### Biaxial strain in the (001) plane needed to reach a target volume per atom in Ba2ZrPbO6 (Fm-3m)

The task is to find the biaxial strain in the (001) plane at which Ba2ZrPbO6 (Fm-3m) has a volume per atom of 15.1 Å³, to within 0.1 Å³. The calculations use PET-OMat-S in UPET 0.3.1. The runs were limited to -3, -2, -1 and 0 %, and any answer has to be chosen from among these settings.

A first calculation at -1 % yields 15.5 Å³. The value so far is too high. Since stretching a crystal usually gives it more volume, the next setting to try is -2 %, which gives 15.3 Å³. A linear estimate from the last two results puts the target near -3.0 %. We run the closest available setting, -3 %, and obtain 15.1 Å³. This meets the target within the tolerance, and the search stops after three runs.